## Density of Ga2TeS (P-6m2) as a function of biaxial strain in the (0001) plane

For Ga2TeS (P-6m2), which biaxial strain in the (0001) plane gives a density of 4.79 g/cm³? Within 0.01 g/cm³ is close enough. Calculations with PBE+D3(BJ) in VASP will tell. Bear in mind that the runs are limited to -1.5, -0.75, 0, +0.75 and +1.5 %.

We start at 0 %. The result is 4.84 g/cm³.

The result so far is too high. Physics gives a guide here: stretching a crystal usually lowers its density. Following it, we choose +0.75 % and obtain 4.79 g/cm³.

The target is met, so the search finishes.